### Search over strain along [111] under uniaxial stress for the target uniaxial stress of CaSO4 (F-43m)

The question is which strain along [111] under uniaxial stress gives CaSO4 (F-43m) a uniaxial stress of 0.54 GPa, within 0.05 GPa. It was answered by calculations with r2SCAN in the unnamed plane-wave code. Calculations are available only at the following settings: -2, -1, +1 and +2 %.

The search begins at +1 %, which gives 0.26 GPa. The value so far is too low. Since more stretching needs more tensile stress, the next setting to try is +2 %, which gives 0.53 GPa. That meets the target within the tolerance, which ends the search after two runs.